In this example we search 10 crystals that contain selenium for a mean nearest-neighbour distance of 2.995 Å, allowing 0.020 Å, and we calculate the mean nearest-neighbour distance of one candidate at a time with r2SCAN in VASP. The mean atomic mass of each candidate is known beforehand and is listed below.

| candidate | structure | mean atomic mass (u) |
|---|---|---|
| ZnCd2HgSe4 | Pm | 100.83 |
| V2SeS | Imm2 | 53.23 |
| Ca4Te3Se | P-4m2 | 77.76 |
| ZnHg3Se4 | Amm2 | 122.88 |
| TaNbSe5 | Pm | 95.53 |
| MgCu7Se2S6 | P3m1 | 51.21 |
| Cd2Pb3Te4Se | Cm | 143.58 |
| Ga2In2Te3Se | Pmm2 | 103.86 |
| GeSn3Se4 | I4/mmm | 93.08 |
| AuBiSe2 | R-3m | 140.97 |

For crystals that contain selenium, earlier results suggest that the mean atomic mass and the mean nearest-neighbour distance tend to rise together: a higher mean atomic mass mostly comes with a larger mean nearest-neighbour distance. This helps us choose among the candidates.

1. We start with Ga2In2Te3Se, whose mean nearest-neighbour distance comes out as 2.916 Å.
2. Since the value is too low, the search turns to a higher mean atomic mass, choosing ZnHg3Se4 (122.88 u). It gives 2.572 Å.
3. Contrary to the rule of thumb, ZnHg3Se4 took us further from the target, which shows that the mean atomic mass does not decide everything. The search goes on. As the last result is too low, we pick Cd2Pb3Te4Se, whose mean atomic mass of 143.58 u is higher, and find 2.988 Å.

That falls within the tolerance, so the search ends here with this crystal after three runs.